Which of 9 crystals of four elements has a maximum zone-centre phonon frequency without LO shift of 296.1 cm⁻¹, within 20.0 cm⁻¹? The maximum zone-centre phonon frequency without LO shift is calculated for one candidate at a time with SevenNet-l3i5 in SevenNet. From earlier calculations, the candidates have the following mean nearest-neighbour distances.

\begin{tabular}{lr}
\hline
candidate & mean nearest-neighbour distance (Å) \\
\hline
MgPb4Te2Se3 (Cm) & 2.926 \\
InAg9SnSb (P4mm) & 3.002 \\
TaCo3Ru3Mo (Pm) & 2.555 \\
Ta3V3C2N (P3) & 2.059 \\
Zn2AuPtGe2 (R-3m) & 2.613 \\
NiIrSiGe (Pmn2\_1) & 2.420 \\
Sr2CrGeO6 (P-3m1) & 2.093 \\
KGdSeO (R3m) & 2.701 \\
Ba2ZrTiO6 (Fm-3m) & 2.204 \\
\hline
\end{tabular}

Earlier results for crystals of four elements show that those with a larger mean nearest-neighbour distance mostly have a lower maximum zone-centre phonon frequency without LO shift, which guides the choice of candidates.

The first calculation, of InAg9SnSb, yields 125.5 cm⁻¹. Since the value is too low, Zn2AuPtGe2 follows, with its smaller mean nearest-neighbour distance of 2.613 Å. The result is 150.1 cm⁻¹. Too low, so the search turns to a smaller mean nearest-neighbour distance, choosing NiIrSiGe (2.420 Å), which gives 309.1 cm⁻¹. This crystal meets the criterion, and the search concludes after three runs.